Selecting among crystals that contain strontium by minimum direct gap

Using WC in ABINIT, we calculate the minimum direct gap of 12 crystals that contain strontium one by one until a value of 2.303 eV, within 0.100 eV, is found. All structures used here were relaxed beforehand with PBEsol. The candidates and their known mean atomic mass are as follows.

| candidate | structure | mean atomic mass (u) |
|---|---|---|
| SrTi2GeO6 | P4/mmm | 35.20 |
| BaSrW2O8 | I-4 | 60.05 |
| Sr2TiSnO6 | P4/mmm | 43.78 |
| CsSrBr3 | Cm | 92.05 |
| CsSrI3 | Cm | 120.25 |
| Sr2TiPbO6 | I4/m | 52.63 |
| SrTe | rock salt | 107.61 |
| Sr2HfTiO6 | P4/mmm | 49.76 |
| Sr2TiPbO6 | P4mm | 52.63 |
| Sr3HfSnO7 | I4mm | 56.00 |
| SrTiO3 | P4mm | 36.70 |
| SrSc2TiO6 | P4/mmm | 32.14 |

Earlier results for crystals that contain strontium link a higher mean atomic mass to a larger minimum direct gap in most cases, and the candidates are chosen accordingly.

1. As the first candidate, Sr2TiSnO6 has a minimum direct gap of 3.033 eV.
2. The value is too high. We therefore turn to SrSc2TiO6, whose mean atomic mass is lower at 32.14 u, and obtain 0.270 eV.
3. Drawing a straight line through the last two points gives a mean atomic mass of about 40.70 u for the target. SrTiO3, with 36.70 u, is the nearest of those left and gives 2.245 eV.

It is the crystal that was looked for, and the search ends here.